This section searches 15 films that contain cadmium for a density of states near the Fermi level of 1.12 states/eV per atom within 0.03 states/eV per atom, calculating one candidate at a time with r2SCAN in the unnamed code.

For each candidate, the table below gives the mean nearest-neighbour distance obtained in previous calculations.

```
candidate,crystal structure,film,mean nearest-neighbour distance (Å)
Cd4TeS3(11-20),R-3m,5.8 Å,2.708
Cd2TeSe(110),–,"8 Å, Te at the surface",2.791
LiHf2Cd(110),–,"9 Å, Li at the surface",2.922
Hf2TlCd(110),–,"9 Å, Tl at the surface",3.028
Li5Cd2(110),–,"11 Å, Cd at the surface",2.871
Cd5HgO6(010),C2/m,5.0 Å,2.289
Cd3SeS2(11-20),P-3m1,5.8 Å,2.696
HfCd(110),–,"9 Å, Cd at the surface",2.994
ThCd2(11-20),P6/mmm,7.5 Å,3.090
Hf2GaCd(110),–,"9 Å, Ga at the surface",2.958
Hf4CdAu(110),–,"9 Å, Cd at the surface",2.869
Cd2SeS(100),P4/nmm,6.0 Å,2.663
CdSe(110),rock salt,9.9 Å,2.748
CdGeAsP(11-20),R3m,6.1 Å,2.410
InCd2Te3(001),–,"9 Å, Cd at the surface",3.011
```

For films that contain cadmium, previous calculations indicate that the density of states near the Fermi level is mostly higher where the mean nearest-neighbour distance is larger. The candidates are selected on this basis.

Starting with Cd4TeS3(11-20), one obtains 0.35 states/eV per atom.

Since the value is too low, the search moves to a larger mean nearest-neighbour distance and takes ThCd2(11-20) (3.090 Å), which yields 1.11 states/eV per atom.

The crystal thus meets the target of 1.12 states/eV per atom, and no further candidate is examined.